We want to find, among 12 crystals of three elements, a crystal whose formation energy is -0.52 eV/atom, allowing 0.10 eV/atom. The formation energy is calculated for one candidate after another with PBEsol in SIESTA. The table below gives the mean nearest-neighbour distance of the candidates, as found in earlier calculations.

```
candidate,structure,mean nearest-neighbour distance (Å)
LaMnAg2,P4/mmm,2.8820
ZrGeO4,P2/c,1.9375
MgAl10In,C2/m,2.8332
TaWC2,C2/m,2.1753
InNiCu,P6_3/mmc,2.5362
Nb2CrFe,P4/mmm,2.6358
Mg3Cu2Ag3,C222,2.7243
TaInO4,P2/c,1.9660
Mn2PdPt,C2/m,2.6549
Cd2SnSe3,P-3m1,2.8659
Al5As3P2,R3m,2.4128
SrMoO3,I4/mcm,2.1414
```

Among crystals of three elements, a larger mean nearest-neighbour distance has mostly gone with a higher formation energy in earlier results. We use this to decide which candidate to try. The first candidate is InNiCu, and its formation energy comes out as 0.05 eV/atom. Too high. The next candidate, Al5As3P2, has a smaller mean nearest-neighbour distance of 2.4128 Å and gives -0.50 eV/atom. This crystal satisfies the requirement, and we can stop after two runs.